The target is a surface energy of 1.70 J/m², with a tolerance of 0.06 J/m², among 12 films with (10-10) faces. Each candidate is calculated in turn with EAM in LAMMPS. For each candidate, the mean nearest-neighbour distance is already known from earlier calculations:

| candidate | crystal structure | film | mean nearest-neighbour distance (Å) |
|---|---|---|---|
| CoPt(10-10) | R-3m | 4.6 Å | 2.485 |
| CoAg(10-10) | NiAs type | 6.9 Å | 2.557 |
| W2Mo(10-10) | CdI2 type | 15.4 Å | 2.702 |
| Ni2Pd(10-10) | CdI2 type | 9.1 Å | 2.487 |
| Ag2Pd7(10-10) | P-31m | 8.3 Å | 2.688 |
| Al2Cu(10-10) | P-3m1 | 9.8 Å | 2.643 |
| NiAu(10-10) | R-3m | 6.5 Å | 2.531 |
| TiAl(10-10) | P-3m1 | 5.1 Å | 2.756 |
| AlAg(10-10) | R-3m | 5.9 Å | 2.773 |
| Mg5Pb(10-10) | P-62m | 19.3 Å | 3.196 |
| TaCu(10-10) | R-3m | 6.4 Å | 2.592 |
| Cu5W(10-10) | P6_322 | 7.8 Å | 2.491 |

For films with (10-10) faces, earlier results suggest that the surface energy is mostly lower where the mean nearest-neighbour distance is larger. Candidates are chosen with this in mind.

A first calculation for Al2Cu(10-10) yields a surface energy of 1.28 J/m². Too low. The search turns to NiAu(10-10), whose mean nearest-neighbour distance of 2.531 Å is smaller, and finds 1.27 J/m². The result for NiAu(10-10) moved away from the target, against the rule of thumb, so mean nearest-neighbour distance is not all that counts. The search goes on. With the result too low, Ni2Pd(10-10) follows, having a smaller mean nearest-neighbour distance of 2.487 Å. It gives 1.68 J/m². This is the crystal that was looked for, so the search ends here.